Target: a band gap of 1.90 eV for BaTiO3 (P6_3/mmc), within 0.01 eV, to be reached by adjusting the biaxial strain in the (0001) plane. Runs use PBE in VASP. Runs are possible only at -3, -2, -1 and 0 %.

The first run, at -1 %, gives 1.83 eV. The value is below the target. A single run says nothing about direction, so -2 % is tried as well and gives 1.88 eV. The step helped but fell short. Continuing to -3 % gives 1.90 eV. This is within the tolerance, so the search ends.